We look for the biaxial strain in its plane at which Hf3TeS5 (single layer) has a maximum zone-centre phonon frequency without LO shift of 297.3 cm⁻¹, within 0.8 cm⁻¹, using PET-OMat-S+D3(BJ) in UPET. Only the settings 0, +1.5, +3 and +6 % are available for runs.

The search begins with a run at 0 %, which gives 312.0 cm⁻¹. Starting from an extreme setting gave a value that is too high. That leaves settings on one side only, and the next run, with +3 %, gives 303.1 cm⁻¹.

A linear estimate from the last two runs puts the target near +5.0 %. We run at +6 %, the closest setting available, and get 296.9 cm⁻¹. The result lies within the tolerance, and the search is done after three runs.